# Pressure needed for a given lattice parameter b in Al4SbAsP2 (Pmm2)

The question here is at which pressure the lattice parameter b of Al4SbAsP2 (Pmm2) reaches 7.925 Å, within 0.010 Å. It is answered with PBE calculations in VASP 6.6.1. Calculations for this entry are available only at 0, 1.5, 3 and 6 GPa.

The first run, at 0 GPa, gives 8.123 Å. The value so far is too high, and since pressure usually shortens the lattice parameters, the next setting to try is 1.5 GPa, which gives 8.068 Å. Taking a straight line through the previous two runs, the target falls at about 5.4 GPa, and the closest setting that can be used, 6 GPa, produces 7.928 Å. The value is close enough to the target of 7.925 Å, which ends the search after three runs.